Here the search runs over 9 crystals that contain sulfur. The aim is a band gap of 1.15 eV, within 0.10 eV, and each candidate is calculated separately with RPBE in the unnamed code.

What we know in advance is the mean atomic mass of each candidate, shown in the table below.

| candidate | structure | mean atomic mass (u) |
|---|---|---|
| Rb2S | antifluorite | 67.67 |
| PbS | rock salt | 119.63 |
| SiS2 | Ibam | 30.74 |
| TaS2 | CdI2 type | 81.69 |
| CdS | wurtzite | 72.23 |
| ZnS | P6_3mc | 48.72 |
| HgS | zinc blende | 116.33 |
| Li2S | antifluorite | 15.31 |
| KNi2S2 | I4/mmm | 44.12 |

For crystals that contain sulfur, previous results indicate that the mean atomic mass and the band gap tend to move in opposite directions, those with a higher mean atomic mass mostly having a smaller band gap. We use this to pick candidates.

Starting with Li2S, we find a band gap of 3.58 eV.

Since the value is too high, the next candidate is TaS2, with a higher mean atomic mass of 81.69 u. Its result is 0.00 eV.

A linear estimate from the last two results places the target near a mean atomic mass of 60.37 u. The closest candidate left is Rb2S, with 67.67 u. It yields 2.38 eV.

A straight line through the last two points meets the target at a mean atomic mass of about 74.92 u. The nearest candidate left, CdS with 72.23 u, gives 1.20 eV.

This crystal is therefore the one we were looking for.